Picking from crystals of space group Cm the crystal closest to a target maximum zone-centre phonon frequency without LO shift

We look among 12 crystals of space group Cm for one whose maximum zone-centre phonon frequency without LO shift is 289.61 cm⁻¹, to within 20.00 cm⁻¹. Each candidate is calculated separately with MACE-MPA-0 in MACE. For every candidate, the bulk modulus is available from earlier calculations. They are listed below.

| candidate | bulk modulus (GPa) |
|---|---|
| La3AlO6 | 96.71 |
| Y2SiGeO7 | 126.90 |
| AlGa7As7P | 71.59 |
| MgTiSe3 | 30.23 |
| AlGaIn3Sb5 | 44.38 |
| MgZn2CdS4 | 60.96 |
| HfIn2GeO7 | 111.01 |
| Ta3Si4Ge2C5 | 131.99 |
| TiNbMo2N4 | 286.14 |
| Ga5InP6 | 78.01 |
| In6PN5 | 97.39 |
| NbSn3Se2S6 | 33.92 |

Earlier results on crystals of space group Cm link the two properties. Where the bulk modulus is higher, the maximum zone-centre phonon frequency without LO shift is mostly higher as well, and this guides which candidate to try. We start with HfIn2GeO7, which gives 867.06 cm⁻¹. Above target. Next is MgTiSe3, with a lower bulk modulus of 30.23 GPa. Result: 278.73 cm⁻¹. This is the crystal that was sought, with a value matching 289.61 cm⁻¹.